## Search among crystals that contain germanium for a target Young's modulus

The Young's modulus was to come to 152 GPa, within 7 GPa, for one of 11 crystals that contain germanium. The candidates were calculated singly with SevenNet-l3i5 in SevenNet. For each candidate the volume per atom was known from earlier calculations, as listed in the following table.

```
candidate          volume per atom (Å³)
MgZnGe2O6 (C2/c)                  11.65
NiPd5Ge3 (Amm2)                   14.96
PdRu3Si2Ge2 (Pm)                  14.77
TiVSi3Ge (C2)                     13.80
VGeO4 (Cmmm)                      10.05
CoPtGe2 (Pmc2_1)                  14.95
SiGeSnPbO8 (Imm2)                 11.08
W3Si4Ge2 (Fmm2)                   14.26
Si4GeC3 (P-43m)                   12.87
ZrSi2Ge2C (Imm2)                  18.82
Ti3Co3SiGe2 (P-6)                 13.49
```

The choice was guided by earlier results for crystals that contain germanium, in which a larger volume per atom mostly went with a lower Young's modulus. VGeO4 came first and gave a Young's modulus of 285 GPa. This was too high, so a crystal with a larger volume per atom came next: W3Si4Ge2, whose volume per atom was 14.26 Å³. It gave 251 GPa. Being too high, the result pointed to a larger volume per atom. ZrSi2Ge2C (18.82 Å³) was calculated next and gave 26 GPa. The result was too low. Next came NiPd5Ge3, with a smaller volume per atom of 14.96 Å³, which gave 83 GPa. Too low, so the search moved to a smaller volume per atom, choosing PdRu3Si2Ge2 at 14.77 Å³. It gave 153 GPa. This crystal met the target within the tolerance, so the search ended here.